# Search over the biaxial strain in the (0001) plane for a target maximum atomic spin moment of Ti4CrN3 (P6_3/mmc)

Calculations with PW91 in VASP 6.6.1 are used to find the biaxial strain in the (0001) plane at which Ti4CrN3 (P6_3/mmc) has a maximum atomic spin moment of 1.77 μB, to within 0.02 μB. All calculations were performed on structures relaxed with PBEsol. Calculations are available for -1, -0.5, 0, +0.5 and +1 % only.

The first calculation, at 0 %, results in 1.89 μB.

With the value too high and only one run available, the direction is unknown. A second run is therefore made at -1 %, giving 1.69 μB.

The target is estimated at about -0.60 % by a straight line through the last two points. A run at -0.5 %, the nearest available setting, gives 1.78 μB.

The target of 1.77 μB is met within the tolerance, and the search is stopped.